I search 17 crystals that contain strontium for a shear modulus of 53.0 GPa ± 3.0 GPa, calculating one candidate after another with PBEsol in VASP. The table below lists the formation energy of every candidate, taken from earlier calculations.

<table>
<tr><th>candidate</th><th>structure</th><th>formation energy (eV/atom)</th></tr>
<tr><td>Sr2Bi</td><td>I4/mmm</td><td>-0.795</td></tr>
<tr><td>SrCu2Se2</td><td>I4/mmm</td><td>-0.839</td></tr>
<tr><td>SrBiSbO6</td><td>P312</td><td>-1.735</td></tr>
<tr><td>SrHf2PbO6</td><td>P4/mmm</td><td>-3.053</td></tr>
<tr><td>Sr2GaSbO6</td><td>Fm-3m</td><td>-2.338</td></tr>
<tr><td>SrMgS2</td><td>R-3m</td><td>-1.775</td></tr>
<tr><td>Sr2InPO6</td><td>Fm-3m</td><td>-2.411</td></tr>
<tr><td>SrCaO2</td><td>P4/mmm</td><td>-2.900</td></tr>
<tr><td>NaSrSb</td><td>half-Heusler</td><td>-0.774</td></tr>
<tr><td>SrCaZr2O6</td><td>Cmmm</td><td>-3.367</td></tr>
<tr><td>BaSr2Ti3O9</td><td>P-3m1</td><td>-3.273</td></tr>
<tr><td>K2SrC2O6</td><td>R-3m</td><td>-2.080</td></tr>
<tr><td>SrSn2PbO6</td><td>Pmm2</td><td>-1.932</td></tr>
<tr><td>SrIr2</td><td>cubic Laves</td><td>-0.226</td></tr>
<tr><td>KSr2AsCl2</td><td>P-6m2</td><td>-1.694</td></tr>
<tr><td>SrPbSe2</td><td>R-3m</td><td>-1.286</td></tr>
<tr><td>SrAgO2</td><td>P4/mmm</td><td>-1.584</td></tr>
</table>

For crystals that contain strontium, earlier results show formation energy and shear modulus mostly moving in opposite directions: a higher formation energy usually means a lower shear modulus. I pick candidates accordingly. My first run is for SrSn2PbO6. The shear modulus is 78.4 GPa. The result is above the target. Next is SrPbSe2, whose formation energy is higher at -1.286 eV/atom. It gives 27.7 GPa. Drawing a straight line through the last two points, I expect the target at a formation energy of roughly -1.608 eV/atom. I pick SrAgO2 (-1.584 eV/atom) and get 53.2 GPa. This crystal meets the target, which ends the search after three runs.